Which shear strain between [1-100] and [0001] gives Ti6Si2B (P-62m) the wanted mean nearest-neighbour distance

At which shear strain between [1-100] and [0001] does the mean nearest-neighbour distance of Ti6Si2B (P-62m) reach 2.4464 Å, within 0.0020 Å? We answer this with PET-OMAD-S calculations in UPET 0.3.1. Only the settings 0, +1.5, +3 and +4.5 % are available for runs.

A first run at 0 % returns 2.4790 Å. The first result, taken at an end of the range, was too high. This leaves only one direction open. Running with +1.5 % gives 2.4689 Å. From the last two runs, a linear estimate gives roughly +4.8 %. The nearest setting is +4.5 %, with a result of 2.4459 Å. The deviation from the target of 2.4464 Å is within the tolerance, so no further runs are needed.